This search concerns 8 crystals of space group Pmmm that contain nickel, of which one with a density of states near the Fermi level within 0.01 states/eV per atom of 0.59 states/eV per atom is to be found. Each candidate is evaluated separately in VASP with r2SCAN. The crystal structures used here had previously been relaxed with PBE.

The candidates and their previously known mean atomic masses are as follows.

```json
[
  {"candidate": "MnFe2Ni", "mean atomic mass (u)": 56.3},
  {"candidate": "Fe3Ni3Pt2", "mean atomic mass (u)": 91.7},
  {"candidate": "Co2NiIr", "mean atomic mass (u)": 92.2},
  {"candidate": "Al2NiPt", "mean atomic mass (u)": 76.9},
  {"candidate": "Mn2Al4NiAg", "mean atomic mass (u)": 48.0},
  {"candidate": "Mn2Al4GaNi", "mean atomic mass (u)": 43.3},
  {"candidate": "SrNiSO", "mean atomic mass (u)": 48.6},
  {"candidate": "LiFeNiPt", "mean atomic mass (u)": 79.1}
]
```

Earlier results for crystals of space group Pmmm that contain nickel show that those with a higher mean atomic mass mostly have a higher density of states near the Fermi level. This is used to guide the choice of candidates.

A first calculation for Mn2Al4GaNi gave a density of states near the Fermi level of 0.36 states/eV per atom.

Being below the target, the result points to a higher mean atomic mass. For MnFe2Ni (mean atomic mass 56.3 u), the calculation gave 0.60 states/eV per atom.

The result lies within the tolerance, and the crystal is taken as the one that was looked for.